Using PBE+SOC in the unnamed code, we search for the biaxial strain in the (0001) plane that gives CdHgTeSe (P3m1) a density of 6.57 g/cm³, within 0.01 g/cm³. The choice is limited to -3, -2, -1 and 0 %, because runs were possible only at these settings.

The search begins at 0 %, and the result there is 6.49 g/cm³. Up to this point the value was too low. It is known that stretching a crystal usually lowers its density, so the search moved to -1 % and obtained 6.57 g/cm³. The result lies close enough to 6.57 g/cm³ to count as a match, and the search stopped here.